At which strain along [110] under uniaxial stress does the density of LaLuAl2O6 (I-42m) reach 7.344 g/cm³, within 0.007 g/cm³? Calculations with MACE-MPA-0 in MACE 0.3.16 can answer this. Runs were possible at a fixed set of settings only. These were -2, -1, 0, +1 and +2 %.

A first calculation at 0 % gives 7.272 g/cm³.

The search tries -2 % next and gets 7.342 g/cm³. The reason for this choice is simple. The value was too low, and stretching a crystal usually lowers its density.

That is within the tolerance, and the search ends.